### Crystals that contain strontium: looking for a given minimum direct gap

The task is to find which of 9 crystals that contain strontium has a minimum direct gap of 2.551 eV, within 0.040 eV. We calculate the minimum direct gap for one candidate at a time with PBEsol+U in VASP 6.6.1. Before running these calculations, we relaxed all structures with PBEsol.

For every candidate, the mean atomic mass is known beforehand and listed here.

```
candidate	structure	mean atomic mass (u)
Sr2ScNbO6	P4/mmm	40.9
Sr2HfTiO6	I4/m	49.8
Sr2HfTiO6	Pmm2	49.8
Sr2NbAlO6	P4/mmm	39.1
Sr2TiSnO6	I4/m	43.8
SrCaTi2O6	I-42m	31.9
Sr2ZrTiO6	P4/mmm	41.0
SrCaZr2O6	P4/mmm	40.6
SrCaHf2O6	P4/mmm	58.1
```

Within crystals that contain strontium, earlier results link the two properties. Crystals with a higher mean atomic mass mostly have a larger minimum direct gap, and we pick the next candidate with this in mind.

1. For SrCaHf2O6, the first crystal we try, the result is 3.954 eV.
2. Since the result is too high, the next candidate should have a lower mean atomic mass. We take Sr2NbAlO6 (39.1 u) and get 2.489 eV.
3. A straight line through the last two results puts the target at a mean atomic mass of about 39.9 u. Among the remaining candidates, SrCaZr2O6 comes nearest (40.6 u), and it gives 3.569 eV.

After three runs, the search ends without a match. Going by the results so far and the rule we used to choose candidates, the crystal we want should have a mean atomic mass between 39.1 u and 40.6 u, but none of the untried candidates falls in that range. The closest result was the one for Sr2NbAlO6, at 2.489 eV.